So here's the problem: of 10 crystals of four elements, which one has an effective electron mass of 0.61 mₑ, to within 0.03 mₑ? We'll compute the effective electron mass one candidate at a time, with HSE06 in the unnamed plane-wave code.

So before starting, here is the band gap of each candidate, as found in earlier calculations.

```
candidate    structure  band gap (eV)
AlInAsP           P3m1           1.60
Zn2Sn2Sb3P          C2           0.58
La2ScAlO6         C2/m           5.49
Li6Si2SnF18         P3           8.67
BaTiAl2O6          R32           3.00
GaIn2AsP2           Cm           1.20
Zn2Sn2SbP3          C2           1.06
K2TaNbO6           R3m           3.72
Ga6SbAsP4         C222           1.52
ZnSnSbP             Cc           0.88
```

So for crystals of four elements, the earlier results suggest a rule: when the band gap is larger, the effective electron mass is mostly larger too. We use that to pick candidates. We start with Li6Si2SnF18, and its effective electron mass comes out at 1.40 mₑ. Too high. We go to a smaller band gap and take La2ScAlO6, whose band gap is 5.49 eV. That gives 0.71 mₑ. The value is above the target, so we move to K2TaNbO6, with its smaller band gap of 3.72 eV. It gives 0.60 mₑ. This result falls within the tolerance, which makes this crystal the one being looked for.